Exercise: screening crystals that contain nitrogen for a chosen minimum optical phonon frequency

Which of 11 crystals that contain nitrogen has a minimum optical phonon frequency of 84.9 cm⁻¹, within 7.0 cm⁻¹? I calculate the minimum optical phonon frequency with PW91 in SIESTA 5.4.2, one candidate at a time.

The table below lists the volume per atom of each candidate, taken from earlier calculations.

| candidate | structure | volume per atom (Å³) |
|---|---|---|
| B2AsN | P-4m2 | 9.8 |
| TiTaN2 | Imm2 | 10.4 |
| GaInAsN | R3m | 20.2 |
| Y2InN3 | P-3m1 | 14.3 |
| Al3P2N | I-4m2 | 17.1 |
| YGaN2 | R-3m | 12.3 |
| Au4NF | P-43m | 19.3 |
| MgHg2N2 | P-3m1 | 14.5 |
| NbMoN2 | P-6m2 | 10.5 |
| ScInN2 | P4/mmm | 12.4 |
| YGaN2 | P-4m2 | 15.1 |

To pick candidates, I rely on what earlier results show for crystals that contain nitrogen: those with a larger volume per atom mostly have a lower minimum optical phonon frequency.

1. I start with MgHg2N2. The calculation gives 60.7 cm⁻¹.
2. Since the value is too low, I move to Y2InN3, whose volume per atom is smaller at 14.3 Å³. The result is 88.8 cm⁻¹.

Y2InN3 meets the target with 88.8 cm⁻¹, after two runs.